### Target lattice parameter a of Te (P3_121) and the corresponding share of Te replaced by Se

At what share of Te replaced by Se does Te (P3_121) have a lattice parameter a of 7.372 Å, within 0.020 Å? This is determined by calculation, using PBEsol in VASP. Runs are limited to 0, 16.7, 66.7, 83.3 and 100 %, and no intermediate settings are available.

A first calculation at 66.7 % yields 7.052 Å. This is too low, and a single run does not show which way to go, so a second run was made at 16.7 %. It gives 7.385 Å. The value falls within tolerance, which concludes the search after two runs. Interpolated between runs, the setting for exactly 7.372 Å is approximately 18.7 %.